At what pressure does the density of Ni (fcc) reach 9.9 g/cm³ within 0.1 g/cm³? Runs with PBEsol in Quantum ESPRESSO settle this. Calculations are available only at 0, 3, 6 and 12 GPa, so the answer must be chosen from these settings.

A first calculation at 0 GPa yields 9.4 g/cm³. Because pressure raises the density, a value that is too low calls for a move to 6 GPa. That setting gives 9.6 g/cm³.

A linear estimate places the target at about 15.0 GPa. At 12 GPa, the nearest available setting, the result is 9.8 g/cm³. This agrees with the target of 9.9 g/cm³ within the tolerance, so the search ends after three runs.